# Share of Sn replaced by Pb that gives SnTe (rock salt) the wanted density

For SnTe (rock salt), the density depends on the share of Sn replaced by Pb. This search finds the share of Sn replaced by Pb that gives a density of 7.494 g/cm³, within 0.080 g/cm³. The calculations are done with PBE in Quantum ESPRESSO. Runs are possible only at the following settings: 0, 25, 50, 75 and 100 %.

Run one uses 0 %. It yields 6.224 g/cm³.

With 25 %, the second run gives 6.649 g/cm³. It is chosen because the first run, made at the end of the range, gave a value that is too low. Only one side of the range was left to search.

The linear estimate through the two latest points is 75 %. Rounded to an available setting, this is 75 %. The calculation there gives 7.471 g/cm³.

The result is close enough to the target. The search finishes after three runs.